Choosing thickness of a film with (100) faces to set the mean nearest-neighbour distance of CoIrSiGe (P2_1)

Question: what thickness of a film with (100) faces gives CoIrSiGe (P2_1) a mean nearest-neighbour distance of 2.428 Å, within 0.002 Å? The runs below use MACE-MPA-0 as implemented in MACE 0.3.16. Available settings: 4.7, 9.4, 14.1 and 18.8 Å. Calculations at other settings are not possible.

The first run, at 18.8 Å, gives 2.391 Å. My first run used the setting at one end of the range, and its result came out too low. That leaves only settings on one side, so I ran 9.4 Å next, which gives 2.408 Å. That moved toward the target without reaching it. The next run is further on, at 4.7 Å, and gives 2.429 Å. This meets the target within the tolerance, which ends the search after three runs.

All runs from this brief appear below in the order in which they were made.

```
thickness (Å)	mean nearest-neighbour distance (Å)
18.8	2.391
9.4	2.408
4.7	2.429
```